Which of 15 films with (0001) faces has a work function of 4.35 eV, within 0.06 eV? To answer this, the work function is calculated for one candidate at a time with PBEsol in Quantum ESPRESSO. Known from earlier calculations, the mean nearest-neighbour distance of the candidates is as follows.

| candidate | crystal structure | film | mean nearest-neighbour distance (Å) |
|---|---|---|---|
| Co(0001) | hcp | 5.9 Å | 2.418 |
| Pd2Rh3(0001) | – | 11 Å, Pd at the surface | 2.666 |
| Zr3Al(0001) | P6_3/mmc | 7.5 Å | 2.964 |
| Cu(0001) | hcp | 10.3 Å | 2.516 |
| Ag(0001) | P6_3/mmc | 16.4 Å | 2.855 |
| In3Ag2(0001) | P-3m1 | 11.7 Å | 2.861 |
| CdPb(0001) | – | 12 Å, Cd at the surface | 3.342 |
| Ni(0001) | hcp | 16.1 Å | 2.439 |
| TiCoO3(0001) | R-3 | 18.4 Å | 1.892 |
| Ti9Ga2In(0001) | – | 7 Å, Ga at the surface | 2.830 |
| ScCd3(0001) | P6_3/mmc | 9.6 Å | 2.994 |
| CrSn2(0001) | P6_422 | 5.0 Å | 2.816 |
| Ti(0001) | hcp | 11.5 Å | 2.745 |
| TaW2Mo4(0001) | – | 13 Å, Ta at the surface | 2.629 |
| Zr(0001) | hcp | 7.7 Å | 3.079 |

Among films with (0001) faces, a larger mean nearest-neighbour distance has mostly gone with a smaller work function in earlier results. The choice of candidate follows this.

The first candidate is Zr3Al(0001), with a calculated work function of 4.00 eV. Since the result falls short of the target, the next candidate is Ti(0001), with a smaller mean nearest-neighbour distance of 2.745 Å. Its result is 4.57 eV. The last two results, on a straight line, point to a mean nearest-neighbour distance near 2.830 Å. Among the candidates not yet calculated, Ti9Ga2In(0001) (2.830 Å) lies nearest and gives 4.31 eV. With this value inside the tolerance, the search is complete after three runs.